The aim was to find the biaxial strain in the (001) plane that brings the density of BaTiO3 (cubic perovskite) to 5.830 g/cm³, within a tolerance of 0.010 g/cm³, on the basis of PBE calculations carried out in ABINIT 10.8.3. Runs can be carried out only at -1.2, 0, +1.2 and +2.4 %, with no intermediate settings.

A first calculation at 0 % gives a value of 5.918 g/cm³. It is known that stretching a crystal usually lowers its density. As the value reached so far is too high, the search moves to the side this points to, where +2.4 % gives 5.738 g/cm³. According to a linear estimate from the last two runs, the target is reached at about +1.2 %. At +1.2 %, the closest available setting, we find 5.828 g/cm³. This agrees with the target of 5.830 g/cm³ within the tolerance, and the search therefore ends here.

Each of the runs mentioned above appears in the table below, which preserves the order of execution.

| strain (%) | density (g/cm³) |
|---|---|
| 0 | 5.918 |
| 2.4 | 5.738 |
| 1.2 | 5.828 |